**Finding the pressure that gives GeSn3O4 (C2/m) a wanted density**

We look for the pressure that brings the density of GeSn3O4 (C2/m) to 6.34 g/cm³, allowing a deviation of 0.05 g/cm³. The runs are rev-vdW-DF2 calculations carried out in CP2K 2026.2. Calculations are available only at 0, 1.5, 3, 4.5 and 6 GPa, so the answer has to be chosen from among these settings.

Starting at 1.5 GPa, the result is 5.92 g/cm³. We know that pressure raises the density. With the value so far too low, this tells us to continue with 3 GPa, and that run yields 6.16 g/cm³. Taking the last two runs as points on a straight line puts the target at roughly 4.1 GPa. Running at 4.5 GPa, as near to that as the settings allow, gives 6.36 g/cm³. This is within the tolerance, so the search ends here after three runs.